Which biaxial strain in the (010) plane brings the mean nearest-neighbour distance of AlNiCu2 (P2/m) to 2.493 Å, within 0.002 Å? PBEsol calculations in VASP are made at several settings to find out. The available settings are limited to 0, +1.2, +2.4 and +3.6 %.

The first run, at 0 %, gives 2.480 Å. So far the value was too low. The next setting, +2.4 %, lies on the side indicated by the fact that stretching a crystal usually moves its atoms apart. Its result was 2.505 Å. A linear estimate from the last two results puts the target near +1.2 %. The closest setting is +1.2 %, which gives 2.492 Å. This lies within the tolerance of the target, so the search ends.